# How to find the pressure that gives NiB (Cmcm) a wanted mean nearest-neighbour distance

At which pressure does the mean nearest-neighbour distance of NiB (Cmcm) reach 1.9151 Å, within 0.0010 Å? We answer this with calculations using LDA in VASP 6.6.1. Runs are available at 0, 3, 6, 9 and 12 GPa and at no other settings.

A first calculation at 0 GPa yields 1.9198 Å. A value that is too high can be corrected with some basic physics: pressure usually brings the atoms closer together. So we move to 3 GPa. This gives 1.9144 Å. This lies within the tolerance, so we are done. An interpolation between the runs puts the exact target of 1.9151 Å at about 2.61 GPa.